Pressure needed for a target minimum direct gap in ZnSn3O4 (P4mm)

At which pressure does ZnSn3O4 (P4mm) have a minimum direct gap of 1.605 eV, within 0.009 eV? To be answered by rVV10 calculations in the unnamed code. Runs are available only at 0, 1.5, 3, 4.5 and 6 GPa.

Run 1, at 6 GPa: 1.416 eV. Result of the first run is below the target. That run already sat at the limit of the range, so the search can only move one way. 3 GPa gives 1.527 eV. A line through the last two results gives about 0.9 GPa. Nearest setting is 1.5 GPa, result 1.606 eV. The result is close enough to 1.605 eV. Search ends.

Run list, in order of execution:

| pressure (GPa) | minimum direct gap (eV) |
|---|---|
| 6 | 1.416 |
| 3 | 1.527 |
| 1.5 | 1.606 |